**Tuning the volume per atom of TiNbAl3IrRu4 (Amm2) by biaxial strain in the (100) plane**

At which biaxial strain in the (100) plane does the volume per atom of TiNbAl3IrRu4 (Amm2) come to 13.81 Å³? The answer is found by calculations with PET-OMAD-S in UPET. A deviation of up to 0.02 Å³ is accepted. Calculations are restricted to the settings -2.25, -1.5, -0.75 and 0 %.

A first calculation is made at -2.25 %. It returns 13.59 Å³. The current value is too low. It is known that stretching a crystal usually gives it more volume. The search therefore moves to -1.5 %, which gives 13.70 Å³. The last two results define a straight line. This line meets the target at about -0.75 %. The next run uses the nearest setting, -0.75 %, and gives 13.81 Å³. This value lies within the tolerance. The search is complete after three runs.